The task is to find the biaxial strain in the (0001) plane that brings the mean nearest-neighbour distance of MgCdSeS (P3m1) to 2.506 Å, within 0.001 Å. Each run is a PBEsol calculation in GPAW 26.7.0. Runs are available only at -0.75, 0, +0.75 and +1.5 %.

The first run, at 0 %, gives 2.497 Å. So far the value is too low. We know that stretching a crystal usually moves its atoms apart. The search therefore moves to +1.5 %. The result is 2.507 Å. The result is close enough to 2.506 Å. The search is complete after two runs. Interpolation gives about +1.350 % as the setting for exactly 2.506 Å.